Finding the isotropic strain that gives MoSi2 (Fddd) a wanted volume per atom

Using PBEsol in the unnamed code, we calculate the volume per atom of MoSi2 (Fddd) at several values of the isotropic strain until it reaches 13.6 Å³, within 0.1 Å³. Here the available settings are -3.62, 0, +1.02 and +1.32 %, and results exist for no others.

A first calculation at 0 % yields 13.2 Å³. The result up to now is too low. It is known that a stretched lattice has more volume per atom, so the setting should be changed in that sense, and we therefore try +1.02 %, obtaining 13.6 Å³. This meets the target of 13.6 Å³ within the tolerance, which ends the search.